The aim is to find which of 12 crystals that contain carbon has a transverse speed of sound of 3.0 km/s, within 0.1 km/s. The transverse speed of sound is calculated for one candidate at a time with MACE-MPA-0 in MACE. The volume per atom of each candidate, known from earlier calculations, is listed in the following table.

| candidate | volume per atom (Å³) |
|---|---|
| TiNb3SiC3 (P3m1) | 12.4 |
| TaVC (P-3m1) | 12.5 |
| GeSn4C3 (P-43m) | 19.2 |
| Zr2BC (P4/mmm) | 14.0 |
| Ti3VCN3 (Amm2) | 9.4 |
| Zr2HfMoC2N2 (Pm) | 12.3 |
| HfTa2NbC4 (R3m) | 11.5 |
| Ti3Ta3Al2C4 (P3m1) | 12.8 |
| Ti5SiC6 (P31m) | 11.8 |
| Ti3CN2 (P2_1/m) | 9.7 |
| TaNbC (P-3m1) | 13.9 |
| MgSnSeC (Aem2) | 20.7 |

Earlier results for crystals that contain carbon show that a larger volume per atom mostly goes with a lower transverse speed of sound. This tendency guided the choice of candidates.

The first candidate is TaVC, with a calculated transverse speed of sound of 3.2 km/s.

To lower the result, a candidate with a larger volume per atom is selected: TaNbC (13.9 Å³), giving 3.0 km/s.

As the result lies within the tolerance, the search ended with this crystal.